Screening crystals of space group Pm-3n for a given lattice parameter a

Which of 11 crystals of space group Pm-3n has a lattice parameter a of 4.9053 Å, within 0.0100 Å? To answer this, candidates are calculated one after another using LDA in Quantum ESPRESSO. The search is guided by the mean atomic mass, which is already known for all candidates:

| candidate | mean atomic mass (u) |
|---|---|
| Ti3Pt | 85 |
| Mo3Ge | 90 |
| Cr3Sn | 69 |
| V3Ir | 86 |
| GaMo3 | 89 |
| IrMo3 | 120 |
| Al3Pt | 69 |
| V3Pt | 87 |
| PtMo3 | 121 |
| Cr3Ge | 57 |
| Ga3Pt | 101 |

Among crystals of space group Pm-3n, a higher mean atomic mass has mostly gone with a larger lattice parameter a in earlier results. This trend is used to choose which candidate to try.

A first calculation, for V3Ir, returns 4.6914 Å. The result lies below the target. The next choice, PtMo3, has a higher mean atomic mass of 121 u and gives 4.9295 Å. A straight line through the two most recent results gives an estimated mean atomic mass of 117 u for the target. IrMo3, whose mean atomic mass of 120 u is the nearest available, gives 4.9105 Å. This meets the target of 4.9053 Å to within tolerance, and the search among the crystals ends.